The density of states near the Fermi level of crystals of space group Fm-3m and the choice of a candidate

Which of 15 crystals of space group Fm-3m has a density of states near the Fermi level of 1.331 states/eV per atom, within 0.040 states/eV per atom? The density of states near the Fermi level is calculated with PBE in Elk for one candidate at a time. The crystal structures had been relaxed beforehand with PBEsol. The mean atomic mass of each candidate is already known and is listed below.

```
candidate  mean atomic mass (u)
TaW3                      183.1
Li3Pb                      57.0
AgPt7                     184.2
Li3Ag                      32.2
AlW3                      144.6
NbFe3                      65.1
In3Au                     135.4
LiPt7                     171.6
AuPt7                     195.3
Li3Mg                      11.3
CuPt7                     178.6
Li3Hg                      55.4
NbW3                      161.1
TaNi3                      89.3
W3Mo                      161.9
```

Among crystals of space group Fm-3m, a higher mean atomic mass has mostly gone together with a higher density of states near the Fermi level in earlier results, and the choice of candidates follows this trend. The first candidate is AlW3, whose density of states near the Fermi level comes out as 0.820 states/eV per atom. To raise the value, a crystal with a higher mean atomic mass is needed. AuPt7, with 195.3 u, gives 1.501 states/eV per atom. A straight line through the last two results suggests a mean atomic mass near 182.6 u. TaW3, at 183.1 u, is the nearest remaining candidate and yields 0.388 states/eV per atom. A straight line through the last two results puts the target at a mean atomic mass of about 193.4 u. Among the crystals left, AgPt7 comes nearest, with 184.2 u, and it gives 1.312 states/eV per atom. The result agrees with 1.331 states/eV per atom within the tolerance, which identifies this crystal as the one sought.